The task is to find, among 13 crystals that contain hafnium, one with a formation energy of -2.743 eV/atom ± 0.100 eV/atom. Candidates are calculated one by one with PBE in Quantum ESPRESSO 7.5.

The table below gives the mean nearest-neighbour distance of each candidate, taken from earlier calculations.

| candidate | structure | mean nearest-neighbour distance (Å) |
|---|---|---|
| Zr2Hf2Ni7Ge6 | Fmmm | 2.5417 |
| HfMoN2 | Pmm2 | 2.2192 |
| ZrHfTi2O8 | Pm | 2.0008 |
| ZrHf6C7 | R-3m | 2.3279 |
| Hf3CN2 | Immm | 2.2790 |
| HfSi2SnO8 | Pmmm | 1.8975 |
| Hf4NbC5 | R-3m | 2.2984 |
| HfCd2SnO6 | P4/mmm | 2.1942 |
| HfTa3O8 | Immm | 2.0372 |
| Hf2GeO6 | Immm | 2.1408 |
| BaSrHfTiO6 | F-43m | 2.1781 |
| HfGe2N4 | R3m | 1.9931 |
| ZrHfTi2O8 | I-4m2 | 1.8618 |

In crystals that contain hafnium, mean nearest-neighbour distance and formation energy mostly rise together, according to earlier results. So a larger mean nearest-neighbour distance points to a higher formation energy. This guides the choice.

The search starts with ZrHf6C7. The result is -0.979 eV/atom.

This is above the target. A candidate with a smaller mean nearest-neighbour distance is needed, and ZrHfTi2O8 (Pm) (2.0008 Å) is chosen. It gives -3.204 eV/atom.

The linear estimate from the last two results is a mean nearest-neighbour distance of about 2.0686 Å. Among the remaining candidates, HfTa3O8 is nearest, with 2.0372 Å. The result is -2.755 eV/atom.

This is the crystal that was sought. The search ends.